We want to find, among 12 point defects in crystals that contain sulfur, one whose change in volume per atom is 3.0 % to within 0.2 %. Each candidate is calculated in turn with PBE+D3(BJ) in VASP 6.6.1.

The table below collects the distance to the site's neighbours for every candidate, taken from earlier calculations.

```
candidate,crystal structure,defect,mean distance to neighbours (Å)
W2SeS3,P-3m1,8.33% Nb,2.496
Sn2TeSeS2,P3m1,"Bi-doped, −0.75% biaxial strain in the (0001) plane, cell of 24 atoms",2.978
WMo3Te4S4,Pm,25% P,2.414
HfS2,CdI2 type,"I-doped, +1.6% biaxial strain in the (0001) plane, cell of 27 atoms",2.941
CuBiSCl2,Cmcm,16.7% Zr,2.683
Mo2Se3S,Pmn2_1,"As-doped, cell of 24 atoms",2.524
HfSeS,P3m1,"Ta-doped, cell of 27 atoms",2.542
TaMo3Se2S6,Pm,16.7% As,2.590
GeSnSe3S,P3m1,"Bi-doped, −1.6% biaxial strain in the (0001) plane, cell of 24 atoms",2.734
SnSeS,P-3m1,12.5% Ta,2.550
Al4Se3S,P3m1,"Cd-doped, +3% biaxial strain in the (0001) plane, cell of 32 atoms",2.625
NbMoS4,Pmma,"Sb-doped, cell of 24 atoms",2.573
```

Earlier results for point defects in crystals that contain sulfur show that those with a larger distance to the site's neighbours mostly have a larger change in volume per atom, and this guides which candidate to try next.

1. For Cd-doped Al4Se3S, the first candidate, the calculation yields -1.0 %.
2. Below target. The next choice is I-doped HfS2, with a larger distance to the site's neighbours of 2.941 Å. Its result is 2.9 %.

This crystal meets the tolerance, and the search closes after two runs.